Dependence of the density of HfRh3 (Cu3Au type) on biaxial strain in the (001) plane

The question is which biaxial strain in the (001) plane brings the density of HfRh3 (Cu3Au type) to 13.22 g/cm³, within 0.02 g/cm³. It is answered by MACE-MPA-0 calculations carried out with MACE. Runs are available at -3.6, -2.4, -1.2 and 0 % and at no intermediate or further settings.

The run at 0 % is the first and gives 13.08 g/cm³. So far the result is too low. From physics, stretching a crystal usually lowers its density. Accordingly, −1.2 % was run next, and it gave 13.22 g/cm³. The result is within the tolerance, which ends the search. In total, two runs were needed.